Screening lead-doped crystals for a target substitution energy

The task is to find, among 12 lead-doped crystals, a crystal whose substitution energy is 2.885 eV to within 0.300 eV. The substitution energy is computed with MACE-MPA-0 in MACE, one crystal after another. Earlier calculations give the distance to the site's neighbours of each candidate, as listed in the table below.

\begin{tabular}{lrrr}
\hline
candidate & crystal structure & defect & mean distance to neighbours (Å) \\
\hline
CaAlF5 & C2/c & Pb-doped, cell of 28 atoms & 2.280 \\
Al4C3 & R-3m & Pb-doped, cell of 28 atoms & 2.143 \\
GaInSb2 & R3m & Pb-doped, cell of 32 atoms & 2.934 \\
AlCoAg & P3m1 & Pb-doped, cell of 27 atoms & 2.980 \\
Al2Ga3InSb6 & P31m & Pb-doped, cell of 36 atoms & 2.937 \\
Cs2AgBiCl6 & Fm-3m & Pb-doped, cell of 40 atoms & 2.839 \\
Al3BiSbAs & P3m1 & Pb-doped, cell of 24 atoms & 2.840 \\
InNi3Sn2 & P6/mmm & Pb-doped, cell of 36 atoms & 2.696 \\
HfTi2CN2 & I4/mmm & Pb-doped, cell of 30 atoms & 2.378 \\
LiTlPd2 & I4/mmm & Pb-doped, cell of 32 atoms & 2.879 \\
Ti3Sn & P6\_3/mmc & Pb-doped, cell of 24 atoms & 2.979 \\
NaSn2 & C2/m & Pb-doped, cell of 24 atoms & 3.050 \\
\hline
\end{tabular}

Previous results for lead-doped crystals indicate that the substitution energy is mostly lower when the distance to the site's neighbours is larger. That helps us choose among the candidates.

Our first candidate, Pb-doped LiTlPd2, gives −0.133 eV. As the value falls short of the target, the next candidate is chosen with a smaller distance to the site's neighbours. This is Pb-doped HfTi2CN2 (2.378 Å), which yields 6.741 eV. Drawing a straight line through the last two results, we expect the target at a distance to the site's neighbours of roughly 2.659 Å. We take Pb-doped InNi3Sn2 (2.696 Å) and obtain 0.602 eV. At this point the search has to stop. We were aiming for 2.885 eV, and the rule we followed, together with what the calculations gave, narrows the distance to the site's neighbours to between 2.378 Å and 2.696 Å. No untried candidate sits in that interval. Of all three runs, the one for Pb-doped InNi3Sn2 came nearest, at 0.602 eV.